## Share of Y replaced by Al needed to reach a target volume per atom in YF3 (ReO3 type)

At which share of Y replaced by Al does the volume per atom of YF3 (ReO3 type) reach 14.348 Å³, within 0.500 Å³? This is answered here by calculations with SevenNet-l3i5 in SevenNet 0.13.0. Keep in mind that runs exist only for 0, 25, 50, 75 and 100 %, so the answer must be one of these settings.

The first run, at 50 %, gives 16.589 Å³.

Since the result is too high and a single run gives no direction, the next calculation is at 100 %. The result is 11.995 Å³.

The last two results, joined by a straight line, reach the target at about 74 %. Taking the nearest available setting, 75 %, gives 14.267 Å³.

The value is within the tolerance, which completes the search after three runs.

Each run mentioned above appears in the table below, listed in the order of execution.

| share replaced (%) | volume per atom (Å³) |
|---|---|
| 50 | 16.589 |
| 100 | 11.995 |
| 75 | 14.267 |